# Li13Sn5 (P-3m1): locating a target uniaxial stress as a function of strain along [1-100] under uniaxial stress

The strain along [1-100] under uniaxial stress at which the uniaxial stress of Li13Sn5 (P-3m1) reaches 0.704 GPa, within 0.080 GPa, is determined from PET-OMAD-S calculations performed with UPET. The search was confined to the discrete settings -1.6, -0.8, +0.8 and +1.6 %.

At +0.8 %, a value of 0.367 GPa is obtained. The current value was too low. Given that more stretching needs more tensile stress, a run at +1.6 % was carried out, and 0.712 GPa was found. The result falls within the tolerance, and the search was terminated at this point.